**Search over pressure for the target lattice parameter c of FeSe2 (Pnnm)**

The task is to determine the pressure that brings the lattice parameter c of FeSe2 (Pnnm) to 3.5332 Å within 0.0020 Å. All runs use PBEsol in VASP. Only the settings 0, 2, 4 and 6 GPa can be run.

The search starts at 4 GPa, which gives 3.5178 Å.

The current value is too low. Since pressure usually shortens the lattice parameters, the next run uses 0 GPa. It gives 3.5489 Å.

A straight line through the last two runs reaches the target at about 2.0 GPa. The nearest available setting is 2 GPa, which gives 3.5327 Å.

The target of 3.5332 Å is met within tolerance, and the search stops here.